Task: find the biaxial strain in the (001) plane at which the band gap of BaAg2Se2 (I4/mmm) reaches 0.547 eV within 0.020 eV, using WC calculations in Elk 10.4.9. The geometries come from an earlier relaxation with PBE. The search is restricted to the settings -2, -1, 0, +1 and +2 %.

First, at 0 %, the result is 0.488 eV.

This is too low. To find the direction, a second run at -1 % gives 0.534 eV. This matches 0.547 eV within the tolerance. The search ends after two runs.